**Screening crystals with the rock-salt structure for a specified band gap**

With PBE+D3(BJ) in GPAW 26.7.0, 13 crystals with the rock-salt structure are calculated one at a time until a band gap within 0.300 eV of 1.388 eV is found. The structures used here come from an earlier relaxation carried out with PBEsol. The candidates with their known mean atomic mass are as follows.

<table>
<tr><th>candidate</th><th>mean atomic mass (u)</th></tr>
<tr><td>NaF</td><td>21.0</td></tr>
<tr><td>LiF</td><td>13.0</td></tr>
<tr><td>KF</td><td>29.0</td></tr>
<tr><td>HgTe</td><td>164.1</td></tr>
<tr><td>SrSe</td><td>83.3</td></tr>
<tr><td>NaI</td><td>74.9</td></tr>
<tr><td>SiC</td><td>20.0</td></tr>
<tr><td>BaTe</td><td>132.5</td></tr>
<tr><td>MgTe</td><td>76.0</td></tr>
<tr><td>AlN</td><td>20.5</td></tr>
<tr><td>MgO</td><td>20.2</td></tr>
<tr><td>LiI</td><td>66.9</td></tr>
<tr><td>CdO</td><td>64.2</td></tr>
</table>

The choice is guided by earlier results for crystals with the rock-salt structure: in most of them, a higher mean atomic mass is accompanied by a smaller band gap. Candidate 1: SrSe. Result: 2.157 eV. Above target. Next: BaTe, higher mean atomic mass (132.5 u). Result: 1.491 eV. The result matches the target of 1.388 eV, so this crystal is the one looked for, found after two runs.